There are 11 crystals that contain oxygen to choose from. The target is a minimum direct gap of 1.8 eV, with a tolerance of 0.1 eV. The candidates are calculated one after another with PBE in VASP. The next table shows one value per candidate. It is the formation energy, taken from earlier calculations.

```
candidate,structure,formation energy (eV/atom)
ScGa2BiO6,R3,-2.028
Ba2Cl2O,Cmmm,-2.460
Sr2I2O,Ibam,-2.236
InAgW2O8,I-4,-1.690
Sr2InAgO4,P4/mmm,-1.792
Sc3GaO6,R3,-3.072
SnSiO4,Pmn2_1,-1.985
ZrHf2TiO8,P-42m,-3.373
Be3HgO4,I-42m,-1.854
Li5TaO5,C2/m,-2.368
LaNbO4,P-4m2,-2.831
```

Among crystals that contain oxygen, a higher formation energy mostly goes with a smaller minimum direct gap. This is known from earlier results. It helps us choose the next candidate. First, ScGa2BiO6 is calculated. The result is 3.2 eV. Since the value is too high, the search moves to a higher formation energy. The next candidate is InAgW2O8, with -1.690 eV/atom. It gives 0.8 eV. Following a linear estimate, the target should lie at a formation energy of about -1.831 eV/atom. No remaining crystal is closer to this than Be3HgO4, at -1.854 eV/atom. Its result is 1.8 eV. The result lies within the tolerance. This crystal is the answer, found after three runs.